This memo covers a search through 12 crystals of space group Imm2 for a minimum direct gap of 2.449 eV, with a tolerance of 0.200 eV. I run WC calculations in SIESTA on one candidate at a time. For each candidate I already have the mean atomic mass:

<table>
<tr><th>candidate</th><th>mean atomic mass (u)</th></tr>
<tr><td>Al5AsP4</td><td>33.4</td></tr>
<tr><td>NaNO2</td><td>17.2</td></tr>
<tr><td>LaLuAl2O6</td><td>46.4</td></tr>
<tr><td>Al3Ga2As4P</td><td>55.1</td></tr>
<tr><td>LaYAl2O6</td><td>37.8</td></tr>
<tr><td>AlIn2SbP2</td><td>73.4</td></tr>
<tr><td>Cd3Te2Se</td><td>111.9</td></tr>
<tr><td>Ga3SbAsP</td><td>72.8</td></tr>
<tr><td>Zn5TeSeS3</td><td>63.0</td></tr>
<tr><td>BaSrPb2O6</td><td>73.5</td></tr>
<tr><td>Ga2S3</td><td>47.1</td></tr>
<tr><td>Al2GaAsP2</td><td>43.4</td></tr>
</table>

Earlier results for crystals of space group Imm2 show that those with a higher mean atomic mass mostly have a smaller minimum direct gap. This relation guides the choice among the candidates. Starting with AlIn2SbP2, I obtain a minimum direct gap of 0.312 eV. Below the target, so next comes Al5AsP4, whose mean atomic mass is lower at 33.4 u. It gives 1.298 eV. The value lies below the target, which points to a lower mean atomic mass. The next candidate is NaNO2, with 17.2 u, and it yields 2.529 eV. This crystal meets the criterion, so I stopped after three runs.